Candidates with a given maximum atomic spin moment from crystals that contain magnesium

For 11 crystals that contain magnesium, the question is which one has a maximum atomic spin moment of 6.79 μB, give or take 0.20 μB. The maximum atomic spin moment of each candidate is calculated in turn with PBE+U in VASP.

The table below lists the volume per atom of each candidate, taken from earlier calculations.

```
candidate	volume per atom (Å³)
Rb2MgCoF6 (P4/mmm)	14.3
Na4MgFe3F12 (Im-3m)	13.6
Rb4EuMg3F12 (R-3m)	17.4
Na2MgVF7 (Imma)	13.1
RbMgNiF6 (Imma)	15.1
RbMgVF6 (Imma)	15.9
EuMgTl (Pnma)	30.3
MgMnCr4O8 (I-4m2)	11.1
Li4MgCr3O8 (R-3m)	9.1
Cs3MgFe2F9 (P6_3/mmc)	16.6
Mg2VAlO5 (Cc)	10.9
```

Guided by earlier results for crystals that contain magnesium, the search assumes that a larger volume per atom mostly means a larger maximum atomic spin moment.

A first calculation for RbMgNiF6 yields a maximum atomic spin moment of 2.33 μB. The result falls short of the target. Moving to a larger volume per atom, the next candidate is Rb4EuMg3F12 (17.4 Å³), which gives 6.74 μB. That makes it the crystal sought, and the search stops after two runs.